Calculations with PBE in VASP are used to determine the strain along [100] under uniaxial stress at which the transverse strain of Si3Ge3N8 (C2) equals 0.24 %, within 0.02 %. Calculations can be carried out at the following settings only: -1, -0.5, +0.5 and +1 %.

First, the calculation is carried out at -0.5 %. The result is 0.12 %. It is known that a crystal that is stretched in one direction usually shrinks across it. With the current value too low, the setting is therefore moved to -1 %, and 0.25 % is obtained. The result agrees with the target within the tolerance, so the search is stopped after two runs. If the results are interpolated, exactly 0.24 % is expected at about -0.962 %.